Screening crystals of two elements for a specified maximum zone-centre phonon frequency without LO shift

Which of 9 crystals of two elements has a maximum zone-centre phonon frequency without LO shift of 185.6 cm⁻¹, within 20.0 cm⁻¹? To find out, the maximum zone-centre phonon frequency without LO shift was calculated for one candidate after another with PBE in Quantum ESPRESSO 7.5. For each of the candidates, the mean nearest-neighbour distance is known from previous calculations. These values are given below.

| candidate | structure | mean nearest-neighbour distance (Å) |
|---|---|---|
| YB2 | P6/mmm | 2.17 |
| CdHg2 | P6/mmm | 3.11 |
| HfS2 | Pa-3 | 2.57 |
| SiGe | zinc blende | 2.42 |
| AlF3 | ReO3 type | 1.82 |
| ZnPt3 | Cu3Au type | 2.78 |
| K2O | antifluorite | 2.80 |
| KI | CsCl type | 3.74 |
| Ag2F | CdI2 type | 2.50 |

In earlier results for crystals of two elements, the mean nearest-neighbour distance and the maximum zone-centre phonon frequency without LO shift mostly move in opposite directions, with a larger mean nearest-neighbour distance going with a lower maximum zone-centre phonon frequency without LO shift, and this guided the choice.

1. I began with Ag2F, which gives 234.3 cm⁻¹.
2. Since the result is too high, I moved to HfS2, whose mean nearest-neighbour distance is larger at 2.57 Å, and this gives 342.8 cm⁻¹.
3. For HfS2 the value went the wrong way, which shows that the mean nearest-neighbour distance does not decide everything. The search carries on from here. Since the result is too high, I moved to CdHg2, whose mean nearest-neighbour distance is larger at 3.11 Å, and this gives 63.9 cm⁻¹.
4. Based on a straight line through the last two results, the mean nearest-neighbour distance needed is about 2.87 Å. The closest remaining candidate is K2O (2.80 Å), giving 192.8 cm⁻¹.

The result is within the tolerance of the target, which means this is the crystal being looked for. The search took four runs.